My aim in this section is to find the pressure at which Nb (bcc) attains a mean nearest-neighbour distance of 2.8364 Å, to within 0.0030 Å. The calculations were done with PBEsol, using the unnamed code. The available data are limited to the settings 0, 3, 6 and 12 GPa.

The run at 12 GPa, with which I began, gives 2.7806 Å. The value so far is too low. Since pressure usually brings the atoms closer together, I move to 3 GPa, which gives 2.8207 Å.

The straight line through the previous two results meets the target near -0.5 GPa. I chose 0 GPa as the closest setting and obtained 2.8355 Å. This meets the target of 2.8364 Å within the tolerance, which concludes the search.